At what pressure does the volume per atom of MnFe3CoNi3 (Pmm2) reach 10.977 Å³, within 0.030 Å³? Calculations with MACE-MPA-0 in MACE answer the question. The calculations could be run only at 0, 3, 6 and 9 GPa.

The search begins at 0 GPa, which gives 11.569 Å³. The result is too high. Basic physics says that pressure lowers the volume per atom. This makes 6 GPa the sensible next setting. It returns 11.173 Å³. A linear estimate from the last two runs puts the target near 9.0 GPa. We run at 9 GPa, the nearest setting. The result is 10.993 Å³. This result is close enough to the target of 10.977 Å³. The search is over after three runs.